## A worked search: maximum zone-centre phonon frequency without LO shift across crystals that contain cadmium

The task is to find a crystal with a maximum zone-centre phonon frequency without LO shift of 342.42 cm⁻¹ among 13 crystals that contain cadmium. A result within 9.00 cm⁻¹ counts. We run PET-OMat-S in UPET 0.3.1, one candidate at a time. Below is the known mean atomic mass of each candidate.

```
candidate,mean atomic mass (u)
MgCd3 (P6_3/mmc),90.38
CdSnTe3 (R3m),122.78
CdMoSnO6 (P312),47.01
ZrCd3 (Cu3Au type),107.11
Mg3Cd3SeS5 (Cm),54.12
Cd2AsCl (P3m1),83.80
CdPbSe2 (R3m),119.39
MnCd3O4 (Pm-3m),57.02
Zn2CdHgS4 (P-42m),71.50
Rb2HfCdTe4 (P-6m2),121.53
Mg2Cd4Se3S3 (P3m1),69.28
Cd4HgTe4Se (R3m),123.96
CdHgS2 (P3m1),94.28
```

For crystals that contain cadmium, past results show a trend. When the mean atomic mass is higher, the maximum zone-centre phonon frequency without LO shift is mostly lower. We let this guide the search.

We start with Rb2HfCdTe4. The result is 192.82 cm⁻¹. To bring the value up, the next candidate has a lower mean atomic mass: MgCd3 (90.38 u). The result is 183.76 cm⁻¹. The result for MgCd3 moved away from the target. This goes against the rule of thumb. So the mean atomic mass is not all that counts. We carry on. Since the value is too low, a crystal with a lower mean atomic mass is chosen next. This is Mg3Cd3SeS5, with 54.12 u, and it gives 347.77 cm⁻¹. We have found the crystal we were looking for. The search is over.